We determine the biaxial strain in the (0001) plane at which the strain normal to the plane of Mg3P2 (P-3m1) reaches 0.336 % within 0.060 %, using PBEsol calculations in VASP 6.6.1. Within this study, simulations are restricted to -1, -0.5, +0.5 and +1 %.

Initially, at -1 %, the value is 0.634 %. The value so far is too high. Since a crystal that is stretched in a plane usually gets thinner across it, the next run uses +0.5 % and gives -0.321 %. Linear estimation from the last two points suggests about -0.53 %, so -0.5 % is run next, yielding 0.317 %. This lies within the tolerance of the target, so the search ends after three runs.